We're looking among 9 films with (010) faces for one with an electron affinity of 3.13 eV, to within 0.08 eV. We work through them one by one, using HSE06@PBE in GPAW 26.7.0. All structures had already been relaxed with r2SCAN before these calculations. Earlier calculations give us the band gap for each candidate, listed here:

| candidate | crystal structure | film | band gap (eV) |
|---|---|---|---|
| TlAgTe(010) | Pnma | 9.7 Å | 1.5 |
| Y2Si2O7(010) | P2_1/c | 16.2 Å | 5.9 |
| GeSnN2(010) | Ima2 | 11.5 Å | 1.2 |
| CsGeBr2Cl(010) | Cm | 4.0 Å | 4.3 |
| GaAlAs2(010) | Cm | 6.0 Å | 1.6 |
| Cd3Te2Se(010) | Imm2 | 13.5 Å | 1.7 |
| PbSO3(010) | P2_1/m | 8.1 Å | 3.7 |
| MgCd2S3(010) | Imm2 | 12.2 Å | 2.9 |
| MgCd2Te2Se(010) | Cm | 4.5 Å | 3.0 |

Earlier results for films with (010) faces show that those with a larger band gap mostly have a smaller electron affinity. We can use that to guide the choice.

We begin with MgCd2S3(010) and get an electron affinity of 4.01 eV. The value being too high, the search turns to CsGeBr2Cl(010), which has a larger band gap (4.3 eV). Its calculated value is 2.07 eV. A straight line through the last two results puts the target at a band gap of about 3.5 eV. The closest remaining candidate is PbSO3(010), at 3.7 eV, and it gives 3.13 eV. This crystal fits, and the search ends after three runs.